Which pressure gives BaNaTiBiO6 (F-43m) a band gap of 1.28 eV? A deviation of up to 0.03 eV is accepted. The band gap is calculated with LDA in the unnamed code. The available settings are 0, 3, 6 and 12 GPa. No others can be computed.

We start at 0 GPa and get 0.99 eV. The value from the first run is too low. That run used an extreme setting, so every remaining setting lies on one side. We try 6 GPa next and get 1.29 eV. The target is 1.28 eV, and this result lies within the tolerance. We stop here.